Finding the biaxial strain in the (001) plane that gives AlAs (zinc blende) the strain normal to the plane we want

We want to find the biaxial strain in the (001) plane at which AlAs (zinc blende) has a strain normal to the plane of 0.473 %, give or take 0.100 %. To get there, we run WC in GPAW 26.7.0. The runs are limited to -1, -0.5, +0.5 and +1 %, with nothing in between.

Starting at +1 %, we get -1.029 %. The value so far is too low, and we know that a crystal that is stretched in a plane usually gets thinner across it. That points us to -0.5 %, which gives 0.505 %. This is close enough to 0.473 %, within the tolerance, so the search is done after two runs. For the record, interpolation between the runs puts exactly 0.473 % at about -0.469 %.